# Effective hole mass across crystals of four elements: a search for a target value

We search among 12 crystals of four elements for one with an effective hole mass of 1.6 mₑ within 0.1 mₑ, computing one candidate at a time with r2SCAN+rVV10 in VASP 6.6.1. Before the search starts, we list the minimum direct gap of each candidate from earlier calculations.

| candidate | minimum direct gap (eV) |
|---|---|
| BaSc2B2O7 (R32) | 4.464 |
| Pb4As2Te2S5 (R-3m) | 0.390 |
| Sn4TeSe2S (Pm) | 0.945 |
| Na2TaNbO6 (C2) | 4.396 |
| GeBiSbSe4 (R3m) | 0.353 |
| YSc4InN6 (Cm) | 0.948 |
| HfPt2SnSe8 (P2/m) | 0.991 |
| LaYAl2O6 (P-3m1) | 4.365 |
| LaAl2BiO6 (P-3m1) | 2.939 |
| AgCNO (Cm) | 2.548 |
| MgHfGe2O5 (P3m1) | 1.430 |
| Sb4Te2Se3S (Cm) | 0.602 |

Earlier results for crystals of four elements show that those with a larger minimum direct gap mostly have a larger effective hole mass. This guides the choice of the next candidate. The first candidate is Sb4Te2Se3S, and its effective hole mass comes out as 0.5 mₑ. This is too low, so we take a crystal with a larger minimum direct gap next: AgCNO, whose minimum direct gap is 2.548 eV. It gives 1.6 mₑ. With its value inside the tolerance around the target of 1.6 mₑ, this crystal completes the search after two runs.